Goal for Sc4InN5 (Immm): find the biaxial strain in the (001) plane that gives a volume per atom of 11.954 Å³, to within 0.040 Å³. Runs are done in MACE 0.3.16 at the MACE-MPA-0+D3(BJ) level. Runs can be done only at -1.5, 0, +1.5 and +3 %.

Run 1, at 0 %, yields 11.435 Å³. So far the value is too low. Known from physics: stretching a crystal usually gives it more volume. Next run uses +1.5 % and gives 11.701 Å³. Straight-line estimate: +2.9 %. The run at +3 %, nearest to it, yields 11.979 Å³. This meets the target of 11.954 Å³. Search ends.